For Zr (P6/mmm), we searched for the share of Zr replaced by Hf that brings the density to 13.5 g/cm³, allowing a deviation of 0.4 g/cm³, using PET-OMAD-S as implemented in UPET 0.3.1. Runs are available at 0, 16.7, 50, 83.3 and 100 % and at no other settings.

Our first calculation was done at 50 %. It yields 10.3 g/cm³.

This is too low. We needed a second point to see which direction helps and chose 0 %, which gives 6.8 g/cm³.

Following a straight line through the two most recent runs, we expect the target around 96 %. At 100 %, the nearest available setting, we obtain 13.8 g/cm³.

This is within the tolerance of the target value, so the search ends here after three runs.